Which biaxial strain in the (001) plane brings CaZnO2 (Pmmn) to the wanted minimum direct gap

I searched for the biaxial strain in the (001) plane at which the minimum direct gap of CaZnO2 (Pmmn) is 4.272 eV, give or take 0.030 eV, using HSE06@PBE in GPAW. For the geometries, I used structures relaxed with PBEsol. The setup allows runs at -2.4, -1.2, 0, +1.2 and +2.4 %, but not at any other setting.

The run at 0 % came first, with 4.655 eV. Too high, but with only one run I couldn't tell which way to move. A second run at +1.2 % gave 4.495 eV.

A straight line through the last two runs reaches the target at about +2.9 %. The nearest setting available is +2.4 %, which gave 4.290 eV. This lands close enough to the target of 4.272 eV, and the search ended after three runs.